Searching crystals that contain tantalum for a target formation energy

Out of 15 crystals that contain tantalum, we look for one with a formation energy of −0.902 eV/atom, within 0.070 eV/atom, and compute the formation energy one candidate at a time with PBEsol in the unnamed plane-wave code.

The table below collects the volume per atom of each candidate, as earlier calculations give it.

```
candidate            volume per atom (Å³)
TaNbAl6 (P4/nmm)                    15.62
Ta3NbC2 (P3m1)                      13.66
Ti3Ta3Al2C4 (P-3m1)                 12.72
TaCo2Cu (P3m1)                      12.75
Ta3Sb2 (R-3m)                       20.74
Ta6CN2 (P-31m)                      13.25
TaNbCo6 (P-6m2)                     11.55
Ta2VCN2 (Amm2)                      10.90
TaNbAs2O10 (Pm)                     12.50
Ta2Si3Ge (Amm2)                     14.77
TiTaV2C4 (C2/m)                      9.59
Sc2TaNbO8 (I-4)                     10.72
TaNbSe8 (P422)                      22.05
TaW2 (I4/mmm)                       16.23
TaV2N3 (R32)                         9.19
```

If we look at earlier results for crystals that contain tantalum, a larger volume per atom mostly comes with a higher formation energy. We choose the next candidate with that in mind.

The first candidate is TaNbAl6, which gives −0.378 eV/atom.

The result is above the target, so we go for a smaller volume per atom. With Ta6CN2, at 13.25 Å³, we get −0.919 eV/atom.

That is the one we want, so we stop the search after two runs.